## Locating a required lattice parameter a among crystals with the zinc-blende structure

This experiment searches 8 crystals with the zinc-blende structure for a lattice parameter a of 4.850 Å, with a tolerance of 0.070 Å. The lattice parameter a of each candidate is obtained separately with rVV10 in the unnamed plane-wave code. Below is the known mean atomic mass of every candidate.

```
candidate,mean atomic mass (u)
GeS,52.34
BP,20.89
BN,12.41
AlN,20.49
GaN,41.87
SnO,67.35
GeTe,100.11
SiC,20.05
```

Among crystals with the zinc-blende structure, earlier calculations indicate that a higher mean atomic mass usually goes with a larger lattice parameter a, and the search is guided accordingly.

The calculation of GeTe, as first candidate, yields 6.771 Å.

Too high. Moving to a lower mean atomic mass, the search takes GeS, whose mean atomic mass is 52.34 u, and obtains 6.111 Å.

This is too high, so a crystal with a lower mean atomic mass is taken next: BN, with 12.41 u. It gives 3.638 Å.

Linear estimate from the last two results: a mean atomic mass of about 31.98 u. The closest candidate left is GaN, at 41.87 u, which gives 4.571 Å.

After four runs, the search was stopped. The selection rule, applied to the data collected, places the required mean atomic mass between 41.87 u and 52.34 u. No untried candidate lies within these bounds. Nearest result: GaN, with 4.571 Å.